## Matching a wanted minimum direct gap within crystals of space group P6_3mc

This search goes through 8 crystals of space group P6_3mc looking for a minimum direct gap of 1.1 eV, within 0.1 eV. We run PW91 in FLEUR MaX-R8.1 on one candidate at a time. The crystal structures were relaxed beforehand with PBEsol.

The table gives the known mean atomic mass of each candidate.

| candidate | mean atomic mass (u) |
|---|---|
| ZnS | 48.7 |
| ZrSiC2 | 35.8 |
| HfSiC2 | 57.6 |
| SiC | 20.0 |
| SnC | 65.4 |
| SiGe | 50.4 |
| CdHgS2 | 94.3 |
| TiSiC2 | 25.0 |

Earlier results for crystals of space group P6_3mc show that those with a higher mean atomic mass mostly have a smaller minimum direct gap. We use this to guide the choice. First up is ZnS, with a minimum direct gap of 2.2 eV. The result is above the target, so the next pick has a higher mean atomic mass. That is SnC, with 65.4 u, and it gives 0.9 eV. Going by a linear estimate from the last two results, the target lies at a mean atomic mass of about 62.8 u. The best match left is HfSiC2 at 57.6 u, giving 1.1 eV. This meets the target: HfSiC2 comes out at 1.1 eV, after three runs.